## Adjusting pressure to reach a chosen lattice parameter c in K4Cd2CS2 (P4/mmm)

This workflow looks for the pressure that brings the lattice parameter c of K4Cd2CS2 (P4/mmm) to 9.7291 Å, allowing a deviation of 0.0200 Å, and answers the question with PET-OMat-S calculations in UPET 0.3.1. No runs can be made between the listed settings, which are 0, 0.5, 1, 1.5 and 2 GPa.

Starting at 2 GPa, the workflow obtains 9.6740 Å. It is known that pressure usually shortens the lattice parameters. With the value so far too low, the workflow continues on the side this indicates and calculates 1.5 GPa, which yields 9.7413 Å. The value is close enough to the target, and the workflow ends the search at this point.